Target for this series: a lattice parameter b of 3.764 Å for InAuCl4 (C2/m), within 0.002 Å, by adjusting the pressure. Calculations are done with PBE+D3(BJ) in VASP. The accessible settings are limited to 0, 0.5, 1 and 2 GPa, and the answer is therefore confined to these values.

Starting at 0.5 GPa, the calculation yielded 3.791 Å. Given that pressure usually shortens the lattice parameters, a value that is too high indicates on which side the next setting should lie. Accordingly, 2 GPa was chosen and gave 3.763 Å. This result falls within the accepted tolerance around the target of 3.764 Å. No further setting was tested. Exactly 3.764 Å would correspond to approximately 1.946 GPa, by interpolation between the runs.